Which of these 12 films with (11-20) faces that contain tellurium has an ionisation energy of 5.974 eV, to within 0.070 eV? To find out, we calculate the ionisation energy for one candidate at a time, using HSE06 in VASP. Before these calculations, the crystal structures had been relaxed with PBEsol. Before we begin, it helps to look at the band gap of each candidate. The values come from earlier calculations and are shown below.

```
candidate           crystal structure                     film  band gap (eV)
ZnTe(11-20)                    P6_422                    7.8 Å          1.336
Ge4SnTe4Se(11-20)                 R3m                    8.4 Å          0.970
Mg2Zn2TeSe3(11-20)                  –   8 Å, Te at the surface          3.179
CdHgTeSe(11-20)                   R3m                    6.7 Å          1.682
Mg2TeSe(11-20)                      –   9 Å, Se at the surface          3.524
YInTeSe(11-20)                    R3m                    8.4 Å          1.310
Ag6TeO6(11-20)                    R-3                   10.3 Å          1.374
Hg2Pb3Te5(11-20)                    –  11 Å, Hg at the surface          0.669
LiInTe2(11-20)                   P3m1                   11.3 Å          1.709
ZnCdTe2(11-20)                   P3m1                    6.6 Å          2.732
HgTe(11-20)                  wurtzite                    9.2 Å          1.474
MgTe(11-20)                  wurtzite                   11.4 Å          3.461
```

Among films with (11-20) faces that contain tellurium, a larger band gap mostly goes together with a higher ionisation energy, as earlier results show. This gives us a useful hint for choosing the next candidate.

Our first choice is CdHgTeSe(11-20), and the calculation gives 5.734 eV. Since the value is too low, a crystal with a larger band gap is chosen next. This is LiInTe2(11-20), with 1.709 eV, and it gives 5.896 eV. Too low, so next comes ZnCdTe2(11-20) with a larger band gap of 2.732 eV, giving 5.946 eV. Because this result is within the tolerance, this crystal is the one we were looking for.